### Setting the band gap of GeSnTeSe (Pm) by adjustment of the shear strain between [100] and [010]

For GeSnTeSe (Pm), the aim is a band gap of 0.612 eV, within 0.005 eV, and the quantity to be varied is the shear strain between [100] and [010]. The calculations were carried out at the G0W0@PBEsol level in VASP. The crystal structures had previously been relaxed with r2SCAN+rVV10. Calculations are, however, available only at 0, +1.8, +3.6 and +5.4 %, so the answer must be drawn from these settings alone.

A first calculation at 0 % produces 0.706 eV. +1.8 % is taken next, because the first run, made at the outermost setting, returned a value that was too high and so left only one direction open. The value at +1.8 % is 0.694 eV. The last step went in the right direction but not far enough, so the next run is at +3.6 %, further on. It gives 0.660 eV. A straight line through the last two runs reaches the target at about +6.1 %. The nearest available setting is +5.4 %, which gives 0.609 eV. With the target met to within the tolerance, nothing further is required.